Which of 11 films that contain platinum has a density of states near the Fermi level of 0.314 states/eV per atom, within 0.020 states/eV per atom? We compute the density of states near the Fermi level one candidate at a time with PBE in CP2K 2026.2. Earlier calculations give the mean nearest-neighbour distance of each candidate:

| candidate | crystal structure | film | mean nearest-neighbour distance (Å) |
|---|---|---|---|
| PtPb(10-10) | NiAs type | 3.8 Å | 2.8286 |
| PtMo(100) | Pmma | 11.2 Å | 2.7080 |
| Pt2Si(100) | I4/mmm | 6.0 Å | 2.4459 |
| PtSi(001) | Pnma | 9.0 Å | 2.4185 |
| CoPtSi4(101) | P4/mmm | 9.6 Å | 2.3451 |
| CoNi2PtSi4(001) | P2_1/m | 7.7 Å | 2.3252 |
| PtTe2(10-10) | – | 10 Å, Te at the surface | 2.6991 |
| TiAl3CuPt(010) | Amm2 | 3.7 Å | 2.5437 |
| Al4CuPt(101) | P4/mmm | 6.7 Å | 2.4824 |
| NiPtGe2(100) | Pmn2_1 | 7.3 Å | 2.4268 |
| NiPtSiGe(110) | P4mm | 4.7 Å | 2.4507 |

Earlier results for films that contain platinum show that those with a larger mean nearest-neighbour distance mostly have a higher density of states near the Fermi level, which guides the choice.

The first candidate is PtPb(10-10), with a density of states near the Fermi level of 0.763 states/eV per atom. Too high. Next is Al4CuPt(101), with the smaller mean nearest-neighbour distance of 2.4824 Å, giving 0.344 states/eV per atom. A straight line through the last two results puts the target at a mean nearest-neighbour distance of about 2.4576 Å. Closest among those left is NiPtSiGe(110) (2.4507 Å), which gives 0.323 states/eV per atom. The result is within tolerance, so this is the crystal sought, and the search ends after three runs.